### Screening of films that contain phosphorus for a specified work function

The question is which of 13 films that contain phosphorus has a work function of 2.7 eV, within 0.1 eV. The work function is calculated with PBEsol in GPAW 26.7.0, one candidate at a time.

Earlier calculations give the mean nearest-neighbour distance for each candidate, as shown below.

```
candidate	crystal structure	film	mean nearest-neighbour distance (Å)
Ba2P(10-11)	R-3m	15.6 Å	3.09
SrZrPI(11-20)	R3m	4.0 Å	2.71
NbAsP(100)	C2/m	11.9 Å	2.45
TaNbAsP(010)	Imm2	8.5 Å	2.51
BaZrPI(11-20)	R3m	8.1 Å	2.76
InP(110)	rock salt	9.7 Å	2.66
Mn3AsP2(100)	–	8 Å, As at the surface	2.30
TaNbWP3(10-10)	–	10 Å, W at the surface	2.46
SrPd2P2(100)	I4/mmm	8.4 Å	2.48
InBAsP(11-20)	P3m1	5.6 Å	2.10
LaCo2P2(101)	I4/mmm	7.1 Å	2.31
HfCu2P2(0001)	P-3m1	12.1 Å	2.32
SrPbP(001)	–	9 Å, Pb at the surface	2.69
```

For films that contain phosphorus, earlier calculations indicate that the work function is mostly smaller where the mean nearest-neighbour distance is larger. The search made use of this. For TaNbWP3(10-10), the first crystal calculated, the work function is 4.6 eV. The result lies above the target, and the search moves to a larger mean nearest-neighbour distance. For Ba2P(10-11) (3.09 Å) the calculation yields 2.0 eV. Too low a value calls for a smaller mean nearest-neighbour distance, so BaZrPI(11-20), with 2.76 Å, follows and gives 2.3 eV. The result lies below the target, and the search moves to a smaller mean nearest-neighbour distance. For InP(110) (2.66 Å) the calculation yields 4.7 eV. According to a linear estimate, the target corresponds to a mean nearest-neighbour distance of about 2.74 Å. The candidate closest to this among those left is SrZrPI(11-20) (2.71 Å), with a result of 2.8 eV. Its result meets the target of 2.7 eV within the tolerance, which identifies it as the crystal sought.